At which biaxial strain in the (0001) plane does the volume per atom of RbMgF3 (P6_3/mmc) reach 13.7 Å³, within 0.1 Å³? You answer this with PBEsol calculations in GPAW. You can run the calculation only at -1.2, 0, +1.2 and +2.4 %.

The first run, at 0 %, gives 14.0 Å³. The current value is too high. From physics we know that stretching a crystal usually gives it more volume, so -1.2 % is the sensible next choice. It yields 13.7 Å³. That meets the target within the tolerance. The search ends here, after two runs.